## Tuning the density of CuSe (P6_3/mmc) by biaxial strain in the (0001) plane

This search concerned the biaxial strain in the (0001) plane needed for CuSe (P6_3/mmc) to reach a density of 6.24 g/cm³, within 0.02 g/cm³. The density was calculated with PBEsol, using VASP 6.6.1. The calculations were restricted to the settings -1.6, -0.8, 0, +0.8 and +1.6 %, and no other values were accessible.

Starting at 0 %, the first result was 6.08 g/cm³.

At this stage the result was too low. It is known that stretching a crystal usually lowers its density, so the search moved to -0.8 %. There the value was 6.16 g/cm³.

A straight line through the last two runs reached the target at about -1.60 %. The nearest available setting was -1.6 %, which gave 6.24 g/cm³.

Since this fell within the tolerance, the search stopped after three runs.